Finding the strain along [001] under uniaxial stress that gives LaYAl2O6 (I-42m) the wanted transverse strain

For LaYAl2O6 (I-42m), I'm looking for the strain along [001] under uniaxial stress that gives a transverse strain of −0.283 % ± 0.030 %, using SevenNet-l3i5 in SevenNet. The settings we could run are -1, -0.5, +0.5 and +1 %. Nothing in between was computed.

First run at −1 %: 0.360 %. A crystal that is stretched in one direction usually shrinks across it. Given that the value is too high, +0.5 % is the sensible next setting, and it gives −0.177 %. A linear estimate gives about +0.80 %. The closest available setting is +1 %, with −0.350 %. The target of −0.283 % lies between the results for +0.5 % and +1 %, which are neighbouring settings, but neither result is within the tolerance. The closest is +1 %, with −0.350 %. A straight line between the two results reaches the target at about +0.81 %.